The task: find which of 12 point defects in crystals that contain silicon reaches a maximum gap near the Fermi level of 0.50 eV, within 0.10 eV, calculating one candidate at a time with PBEsol in GPAW.

The distance to the site's neighbours of the candidates, taken from earlier calculations, is listed below.

| candidate | crystal structure | defect | mean distance to neighbours (Å) |
|---|---|---|---|
| CdCu2SiSe4 | I-4 | Ag-doped, cell of 32 atoms | 2.563 |
| SiGe | P3m1 | Sb-doped, cell of 48 atoms | 2.628 |
| Sr2Ca2SiGe | Pmn2_1 | Y-doped, cell of 24 atoms | 2.934 |
| Si3N4 | P6_3/m | Ce-doped, cell of 28 atoms | 2.121 |
| TiSi4C5 | Cm | Al-doped, cell of 30 atoms | 2.013 |
| SiO2 | P4_2/mnm | P-doped, cell of 24 atoms | 2.084 |
| Si4SnC5 | P3m1 | Al-doped, cell of 40 atoms | 2.002 |
| Si5Ge | P2/m | 5% B | 2.058 |
| SiC | P6_3mc | As-doped, cell of 48 atoms | 2.218 |
| Cs2SiF6 | Fm-3m | Ga-doped, cell of 36 atoms | 1.923 |
| Si2Ge | P3m1 | Ga-doped, cell of 24 atoms | 2.427 |
| Ge2SiN4 | Pm | Al-doped, cell of 28 atoms | 1.828 |

Among point defects in crystals that contain silicon, a larger distance to the site's neighbours mostly goes with lower values of maximum gap near the Fermi level, according to earlier results. The search uses this.

1. For P-doped SiO2, the first candidate, the maximum gap near the Fermi level is 1.27 eV.
2. The value is too high, so As-doped SiC is tried next for its larger distance to the site's neighbours of 2.218 Å. It gives 0.50 eV.

This crystal is the one looked for, found after two runs.